# Selecting among crystals of four elements by minimum direct gap

Calculations with DD-r2SCANH+SOC in the unnamed plane-wave code are run on one candidate at a time to find which of 11 crystals of four elements has a minimum direct gap of 6.1 eV, within 0.2 eV. Structural relaxation was done in a separate, earlier step with r2SCAN, and the values here were computed on the resulting structures.

Before any calculation of the target property, the mean atomic mass of every candidate was already available, as listed below.

| candidate | structure | mean atomic mass (u) |
|---|---|---|
| Mg3ZnSn2O8 | R-3m | 36.0 |
| HfZnGa2N4 | I-42m | 54.9 |
| ZnGa2SiN4 | I-42m | 36.1 |
| ZnGa2SnN4 | I-42m | 47.4 |
| Mg3ZnGe2O8 | R-3m | 29.4 |
| Sr2LaNbO6 | Fm-3m | 50.3 |
| Sr2NbInO6 | Fm-3m | 47.9 |
| AlAgHg2Se4 | I-42m | 106.5 |
| Mg3ZnSi2O8 | R-3m | 23.0 |
| Sr2NbAlO6 | Fm-3m | 39.1 |
| Sr2ScNbO6 | Fm-3m | 40.9 |

In earlier results for crystals of four elements, a smaller minimum direct gap mostly appears together with a higher mean atomic mass, and the search used this relation to decide which candidates to calculate. Calculating ZnGa2SiN4 first yields a minimum direct gap of 4.5 eV. Since the value lies below the target, the search moves to a lower mean atomic mass and takes Mg3ZnSi2O8 (23.0 u), which yields 7.8 eV. According to a linear estimate based on the last two results, a mean atomic mass of about 29.7 u should meet the target. Of the remaining candidates, Mg3ZnGe2O8 lies closest at 29.4 u, and the calculation returns 6.1 eV. That result matches the target of 6.1 eV, so this crystal is the one that was sought.